Locating a prescribed volume per atom among crystals that contain lithium

The task is to identify, among 10 crystals that contain lithium, one with a volume per atom of 9.74 Å³ within 0.50 Å³. Calculations with PBE in VASP 6.6.1 are carried out for one candidate at a time.

For all candidates the mean atomic mass is available in advance. The values are as follows.

| candidate | mean atomic mass (u) |
|---|---|
| LiSi2 (I4/mmm) | 21.04 |
| LiTa2H2 (P-3m1) | 74.17 |
| LiW (WC type) | 95.39 |
| Li2Bi (CdI2 type) | 74.29 |
| LiO (NiAs type) | 11.47 |
| Li2Se3 (P-3m1) | 50.16 |
| Li3ZrN (P1) | 25.21 |
| LiSi2N2 (I4/mmm) | 18.22 |
| LiF (R-3m) | 12.97 |
| BaLi2S2 (P-3m1) | 43.07 |

The choice among the candidates draws on earlier results for crystals that contain lithium, in which those with a higher mean atomic mass mostly also have a larger volume per atom.

The first candidate is Li3ZrN, whose volume per atom comes out as 14.46 Å³. The last result is too high, so a crystal with a lower mean atomic mass was taken next: LiO, with a mean atomic mass of 11.47 u. It gave 7.98 Å³. A linear estimate from the last two results suggests a mean atomic mass of roughly 15.20 u. The closest remaining candidate is LiF, with 12.97 u, whose calculation yielded 9.64 Å³. The result matches the target of 9.74 Å³, so this is the crystal that was looked for.